Among 11 crystals of the Cu3Au type, one is to be found whose Fermi velocity equals 5.497 ×10⁵ m/s within a tolerance of 0.300 ×10⁵ m/s. The candidates are calculated one after another, with LDA in GPAW.

The following values of the volume per atom are available from earlier calculations.

\begin{tabular}{lr}
\hline
candidate & volume per atom (Å³) \\
\hline
Li3Sb & 17.138 \\
BaBi3 & 31.609 \\
AlPd3 & 13.918 \\
TiNi3 & 10.906 \\
NiW3 & 14.044 \\
Au3Pt & 16.314 \\
YSn3 & 24.199 \\
Ag3Au & 16.186 \\
Al3Pt & 14.545 \\
MgIn3 & 22.676 \\
TaAg3 & 16.626 \\
\hline
\end{tabular}

Earlier results for crystals of the Cu3Au type show a tendency for a larger volume per atom to go with a higher Fermi velocity, and this tendency guides the search.

A first calculation is made for TaAg3, giving 2.082 ×10⁵ m/s.

The value lies below the target. A candidate with a larger volume per atom is therefore needed, and MgIn3, with 22.676 Å³, is calculated, giving 13.061 ×10⁵ m/s.

A straight line through the last two results puts the target at a volume per atom of about 18.508 Å³. Of the remaining candidates, Li3Sb comes nearest (17.138 Å³), and it gives 5.629 ×10⁵ m/s.

The crystal sought has thus been found, after three runs.